## Using thickness of a film with (110) faces to steer MgO (zinc blende) toward a chosen electron affinity

This search concerns MgO (zinc blende): which thickness of a film with (110) faces gives an electron affinity of 2.420 eV, within 0.004 eV? Each run is an r2SCAN+D4 calculation in VASP. Before these calculations, the structures were relaxed with PBE. The settings available for the runs are 4.9, 6.5, 8.2 and 9.8 Å, and no others.

The search opens with a run at 4.9 Å, which gives 2.451 eV. The value from the first run, made at the extreme setting, is too high. With only one direction left, we take 6.5 Å next. The result is 2.422 eV. That meets the target: at 6.5 Å the value is 2.422 eV. This took two runs.